Setting the volume per atom of CaIrO3 (Cmcm) by varying the biaxial strain in the (001) plane

We ask at which biaxial strain in the (001) plane the volume per atom of CaIrO3 (Cmcm) reaches 11.56 Å³, within 0.02 Å³. We answer this with PBE calculations in Quantum ESPRESSO. Calculations are available only at -1, -0.5, 0, +0.5 and +1 %.

The initial setting is 0 %. It yields 11.63 Å³. The result to date is too high. The next step follows from the fact that stretching a crystal usually gives it more volume. Setting -1 % gives 11.46 Å³. Fitting a straight line to the last two points gives roughly -0.41 %. The nearest setting we can use is -0.5 %. It returns 11.55 Å³. The target is met at -0.5 %, with 11.55 Å³. The search used three runs in total.